## Tuning the mean nearest-neighbour distance of Ba2ZrTiO6 (Fm-3m) by biaxial strain in the (001) plane

At which biaxial strain in the (001) plane does the mean nearest-neighbour distance of Ba2ZrTiO6 (Fm-3m) come to 2.173 Å, to within 0.002 Å? Calculations with PET-OMat-S in UPET 0.3.1 are used to find out. Permitted settings for the runs: -2, -1, 0, +1 and +2 %.

The search starts at +2 %, with a result of 2.212 Å. So far the value is too high. It is known that stretching a crystal usually moves its atoms apart. The next setting is therefore +1 %, which gives 2.207 Å. The last step went in the right direction but not far enough, so the next run is at 0 %. It gives 2.203 Å. The change was in the right direction but too small. A run further on, at −2 %, yields 2.172 Å. This meets the target of 2.173 Å within the tolerance, and the search stops here.

The following table lists all runs in chronological order.

| strain (%) | mean nearest-neighbour distance (Å) |
|---|---|
| 2 | 2.212 |
| 1 | 2.207 |
| 0 | 2.203 |
| −2 | 2.172 |